Screening crystals of four elements for formation energy

This section identifies which of 11 crystals of four elements has a formation energy of -3.51 eV/atom, within 0.10 eV/atom. The formation energy is calculated for one candidate at a time with LDA in GPAW 26.7.0. For each candidate, the mean atomic mass is available in advance:

| candidate | mean atomic mass (u) |
|---|---|
| GaInSbAs (R3m) | 95 |
| NiPtSiGe (Pmn2_1) | 89 |
| CoCuSnBi (P3m1) | 113 |
| Ba2SrTi3O9 (P-3m1) | 43 |
| BaSr2Co3O6 (C2) | 49 |
| ZrHf2TiO8 (Pmm2) | 52 |
| TiFe8WMo2 (P3m1) | 73 |
| TiWCN (P3m1) | 64 |
| Al4Ni8BiSb3 (Cm) | 72 |
| TaMoCN (Pmm2) | 76 |
| Rb2AlInSe4 (I-42m) | 79 |

For crystals of four elements, previous results show a higher formation energy in most cases where the mean atomic mass is higher. This relation directs the search.

The initial calculation, for GaInSbAs, yields -0.10 eV/atom.

Since the result is too high, Ba2SrTi3O9 is chosen next for its lower mean atomic mass (43 u). Its calculation yields -3.49 eV/atom.

With its result inside the tolerance, this crystal is the one sought, and no further candidates are examined.